Among 12 crystals that contain indium, a crystal with an effective electron mass of 0.49 mₑ ± 0.02 mₑ is sought. Candidates are calculated one by one with PBEsol in GPAW.

For each candidate, the minimum direct gap from earlier calculations is as follows.

<table>
<tr><th>candidate</th><th>structure</th><th>minimum direct gap (eV)</th></tr>
<tr><td>AlIn4As2P3</td><td>Cm</td><td>0.566</td></tr>
<tr><td>RbInH4</td><td>I-4m2</td><td>3.176</td></tr>
<tr><td>InPO4</td><td>P3_121</td><td>3.251</td></tr>
<tr><td>Al2InSbP2</td><td>I-4m2</td><td>0.906</td></tr>
<tr><td>RbMgInP2</td><td>P-4m2</td><td>0.972</td></tr>
<tr><td>Sc2AlInS6</td><td>R3</td><td>1.447</td></tr>
<tr><td>LaAl2InO6</td><td>R32</td><td>2.002</td></tr>
<tr><td>In2HgSe4</td><td>I-4</td><td>0.536</td></tr>
<tr><td>YSc2In2N5</td><td>Cm</td><td>1.333</td></tr>
<tr><td>ScIn2N3</td><td>P-3m1</td><td>1.228</td></tr>
<tr><td>AlGaIn2Se6</td><td>Cm</td><td>0.839</td></tr>
<tr><td>Na2InH4IO4</td><td>P4/nmm</td><td>3.138</td></tr>
</table>

For crystals that contain indium, earlier results indicate that the effective electron mass is mostly larger when the minimum direct gap is larger. This is used to select candidates.

The first candidate is AlIn4As2P3. Its effective electron mass comes out as 0.05 mₑ. This is too low, so a crystal with a larger minimum direct gap is next: Na2InH4IO4, with a minimum direct gap of 3.138 eV. It gives 0.37 mₑ. Too low. Moving to a larger minimum direct gap, InPO4 (3.251 eV) is calculated next and gives 0.48 mₑ. This crystal satisfies the tolerance for the target value 0.49 mₑ, which ends the search after three runs.